## Target lattice parameter a of HgPd (P4/mmm): scan over share of Pd replaced by Au

The question was at which share of Pd replaced by Au the lattice parameter a of HgPd (P4/mmm) would come to 3.0931 Å, with a tolerance of 0.0010 Å. Calculations with MACE-MPA-0 in MACE 0.3.16 were used to answer it. Runs were limited to 0, 5, 10 and 25 %, and the answer was sought among these settings only.

The first run, at 0 %, gave 3.0992 Å. The opening run sat at one end of the range of settings, and its result was too high. That left settings on one side only, and the run at 10 % that followed gave 3.0869 Å. A linear estimate from the last two runs put the target at about 5.0 %, so we ran at 5 %, the closest setting available. It gave 3.0933 Å. That result was close enough to 3.0931 Å, so the search stopped after three runs.